Which of 10 crystals of three elements has a minimum direct gap of 4.30 eV, within 0.10 eV? We calculated the minimum direct gap with SCAN in GPAW, one candidate at a time. Structural relaxation had been done with PBE before these calculations. The table lists the mean atomic mass of each candidate, which was already known.

```
candidate,structure,mean atomic mass (u)
AlGa5N6,Cm,38.3
AlGa2P3,Imm2,43.2
YAuO2,P6_3/mmc,79.5
Pb2SeS,R-3m,131.4
Ti2GeO6,C2,29.4
Cd2TeSe,R3m,107.8
RbAsF6,R-3,34.3
LuScO3,P3m1,53.6
Ga3As2P,I-4m2,65.0
MgZn3S4,Amm2,43.6
```

The choice of candidates followed a trend from earlier results for crystals of three elements. In these, the minimum direct gap mostly falls as the mean atomic mass rises. The first calculation, for Ga3As2P, gives 0.94 eV. The result falls short of the target. Ti2GeO6, with its lower mean atomic mass of 29.4 u, gives 4.25 eV. This is the crystal that was sought.